The aim is to find, among 8 crystals with the fcc structure, a crystal whose product of resistivity and mean free path is 5.96 ×10⁻¹⁶ Ω m² to within 0.10 ×10⁻¹⁶ Ω m². Candidates were calculated one after another using optB86b-vdW in VASP.

The table below gives, for each candidate, the Fermi velocity obtained in earlier calculations.

| candidate | mean Fermi velocity (×10⁵ m/s) |
|---|---|
| Pb | 13.86 |
| Ag | 14.10 |
| Zr | 4.98 |
| Li | 7.98 |
| Ir | 7.78 |
| Hf | 4.72 |
| Cu | 11.09 |
| Ti | 3.51 |

The selection is guided by earlier results for crystals with the fcc structure: in these, a higher Fermi velocity mostly goes with a larger product of resistivity and mean free path. The search begins with Li, which gives 9.48 ×10⁻¹⁶ Ω m². As the result exceeds the target, the search moves to a lower Fermi velocity. The next candidate, Ti (3.51 ×10⁵ m/s), yields 5.31 ×10⁻¹⁶ Ω m². Linear estimate from the last two points: target at a Fermi velocity of about 4.21 ×10⁵ m/s. Closest remaining candidate: Hf, at 4.72 ×10⁵ m/s. Result: 5.99 ×10⁻¹⁶ Ω m². This is the crystal that was looked for, and the search concludes after three runs.